# Matching a required density within a set of crystals of space group P6_3/mmc

The task is to find which of 13 crystals of space group P6_3/mmc has a density of 4.205 g/cm³, within 0.300 g/cm³. The density is calculated with r2SCAN in VASP, one candidate at a time.

The mean atomic mass is already known for all candidates. It is listed in the following table.

```
candidate  mean atomic mass (u)
Ta2Al3C4                   54.5
Ti2InN                     56.1
Ti3In                      64.6
AlCu3                      54.4
MoC                        54.0
CuAg3                      96.8
Hf2SnC                    121.9
Re                        186.2
CoPd3                      94.5
GaCuS2                     49.3
NaNbSe2                    68.5
NiIrGe                    107.8
HfPbO3                     86.7
```

The choice is guided by what earlier results show for crystals of space group P6_3/mmc: a higher mean atomic mass usually comes with a higher density. First we calculate HfPbO3, which gives 9.916 g/cm³. Too high. Following the rule of thumb, we choose GaCuS2, whose mean atomic mass of 49.3 u is lower, and find 4.257 g/cm³. This crystal is therefore the one we were looking for.